### Tuning the minimum direct gap of CdS (zinc blende) through the thickness of a film with (110) faces

It is to be determined at which thickness of a film with (110) faces a minimum direct gap of 2.57 eV ± 0.01 eV is obtained for CdS (zinc blende). HSE06 calculations are run in VASP 6.6.1 for this. The crystal structures had been relaxed with PBEsol before these calculations. Runs may be carried out at 6.2, 8.3, 10.3 and 12.4 Å, and at no other settings.

A starting run at 10.3 Å yields 2.63 eV. The result is too high, and the direction cannot be told from a single run. At 12.4 Å, 2.57 eV is then found. With this, the target of 2.57 eV is met within the tolerance, and the search is ended.